# Search over biaxial strain in the (001) plane for a target mean nearest-neighbour distance of AlAgTe2 (I-42d)

For AlAgTe2 (I-42d), the question was at which biaxial strain in the (001) plane its mean nearest-neighbour distance would equal 2.701 Å, within 0.001 Å. It was answered with rev-vdW-DF2 calculations run in CP2K. No runs were possible at settings other than -0.8, 0, +0.8 and +1.6 %.

At 0 %, the first result was 2.693 Å. The last value was too low. The next setting, +1.6 %, was taken from the side indicated by the fact that stretching a crystal usually moves its atoms apart, and the run gave 2.701 Å. That value was close enough to 2.701 Å, and the search stopped there, having taken two runs.